How the biaxial strain in the (010) plane must be set to reach the wanted volume per atom in BaV2Cu3H2O10 (C2/m)

Which biaxial strain in the (010) plane gives BaV2Cu3H2O10 (C2/m) a volume per atom of 11.69 Å³, within 0.01 Å³? Runs with PBEsol in VASP 6.6.1 settle this. The available settings are -1, 0, +1 and +2 %. Runs cannot be performed anywhere else.

We start at -1 % and obtain 11.44 Å³. The value so far is too low. Since stretching a crystal usually gives it more volume, the next setting to try is +1 %, which gives 11.60 Å³. A straight line through the last two runs reaches the target at about +2.1 %. The nearest available setting is +2 %, which gives 11.70 Å³. The target of 11.69 Å³ is met at +2 % (11.70 Å³), after three runs.